Target: a density of 3.76 g/cm³ for GaCuS2 (R-3m), within 0.04 g/cm³. Setting varied: share of Ga replaced by Al. Method: PBEsol in the unnamed plane-wave code. Values are available at 0, 33.3, 66.7 and 100 %. Other settings have no entries.

Run 1 is at 100 %. The result is 3.52 g/cm³.

At the end setting of the first run, the value was too low. So the search can only move one way. 66.7 % comes next, with a result of 3.79 g/cm³.

This is within the tolerance. The search ends here.